Search over pressure for a chosen lattice parameter c of NbMoN2 (R-3m)

At which pressure does the lattice parameter c of NbMoN2 (R-3m) come to 14.65 Å, within 0.01 Å? The search answers this with r2SCAN calculations in VASP. Calculations are available only at 0, 3, 6, 9 and 12 GPa.

Run 1 is at 0 GPa and gives 14.70 Å. A result that is too high calls for a change of setting. The change is chosen because pressure usually shortens the lattice parameters. 6 GPa is taken next. It yields 14.61 Å. The straight line through the last two points gives 3.3 GPa. The nearest possible setting is 3 GPa. There the value is 14.65 Å. The target of 14.65 Å is met at 3 GPa, with 14.65 Å. In total, three runs were needed.

The table below lists all runs described above, in the order in which they were made.

| pressure (GPa) | c (Å) |
|---|---|
| 0 | 14.70 |
| 6 | 14.61 |
| 3 | 14.65 |